# Setting strain along [110] under uniaxial stress so that PrMg (CsCl type) has the wanted uniaxial stress

At which strain along [110] under uniaxial stress does the uniaxial stress of PrMg (CsCl type) reach -0.60 GPa, within 0.07 GPa? We answer this with SevenNet-0 calculations in SevenNet. Only the settings -2, -1, +1 and +2 % are available, so the search is limited to these values.

Run one is at -1 %. It gives -0.37 GPa.
The value so far is too high. Since more stretching needs more tensile stress, we move to -2 %, which gives -0.74 GPa.
The target of -0.60 GPa lies between the results for -2 % and -1 %, which are neighbouring settings, but neither result is within the tolerance. The closest is -2 %, with -0.74 GPa. A straight line between the two results reaches the target at about -1.6 %.